**A wanted ionisation energy within a set of films with (010) faces**

Which of these 13 films with (010) faces has an ionisation energy of 4.543 eV, within 0.100 eV? We calculate the ionisation energy with PBE in GPAW, one candidate at a time.

Before starting, it helps to look at what is already known. The mean nearest-neighbour distance of each candidate has been calculated before and is given below.

| candidate | crystal structure | film | mean nearest-neighbour distance (Å) |
|---|---|---|---|
| Al2GaAs3(010) | Imm2 | 6.1 Å | 2.4744 |
| Ga3SbAs2(010) | Imm2 | 18.8 Å | 2.5262 |
| HfSnO4(010) | Cmmm | 6.9 Å | 2.0126 |
| YF3(010) | Pnma | 3.5 Å | 2.1980 |
| Al2GaIn2As5(010) | Cm | 8.4 Å | 2.5067 |
| Pb5Se2S3(010) | Immm | 9.2 Å | 2.9418 |
| AlGaSe3(010) | Cc | 10.3 Å | 2.3876 |
| In3AsP2(010) | Imm2 | 12.8 Å | 2.5760 |
| Zn2CdSe2S(010) | Cm | 4.1 Å | 2.3601 |
| Cu2SnS3(010) | Cc | 11.6 Å | 2.3162 |
| BiSbTe2S(010) | C2/m | 8.4 Å | 2.6752 |
| KYC4(010) | C2/m | 5.8 Å | 1.7435 |
| GaInAs2(010) | Cm | 8.4 Å | 2.5307 |

The search is guided by a trend seen in earlier results for films with (010) faces, where a larger mean nearest-neighbour distance mostly goes with a lower ionisation energy.

For In3AsP2(010), our first candidate, the calculation gives 5.037 eV. The result is above the target, so the next candidate should have a larger mean nearest-neighbour distance. We take BiSbTe2S(010), whose mean nearest-neighbour distance is 2.6752 Å, and get 4.978 eV. Since we are above the target, we move to a larger mean nearest-neighbour distance. The candidate is Pb5Se2S3(010) (2.9418 Å), and it gives 4.496 eV. This result agrees with 4.543 eV within the tolerance, and the search ends with this crystal after three runs.